## Selecting among crystals that contain tungsten by minimum direct gap

The aim is to find, among 11 crystals that contain tungsten, one whose minimum direct gap equals 1.005 eV within 0.090 eV. Candidates are calculated one at a time with PBEsol, using ABINIT. For each candidate, the formation energy from earlier calculations is given below.

```
candidate          formation energy (eV/atom)
HfWO5 (Pmc2_1)                          -2.53
WGe3O8 (C2)                             -1.55
Li2WPbO6 (P4/m)                         -1.64
Sr2CaWO6 (P2_1/c)                       -2.90
WSnO5 (Pm)                              -1.82
WSnO5 (Pmn2_1)                          -1.82
Ba2ZnWO6 (Fm-3m)                        -2.54
TiWO5 (Pmc2_1)                          -2.41
Sr2CaWO6 (Fm-3m)                        -2.82
HfWO5 (Pmn2_1)                          -2.69
Sr2CaWO6 (Pmmn)                         -2.83
```

Earlier results for crystals that contain tungsten link a higher formation energy to a smaller minimum direct gap in most cases, and the candidates are chosen accordingly.

As the first candidate, Li2WPbO6 has a minimum direct gap of 0.206 eV. To raise the result, we select WSnO5 (Pm), with a lower formation energy of -1.82 eV/atom. Its value is 0.863 eV. This is below the target, so a crystal with a lower formation energy is next: TiWO5, with -2.41 eV/atom. It gives 1.050 eV. It is the crystal that was looked for, and the search ends here.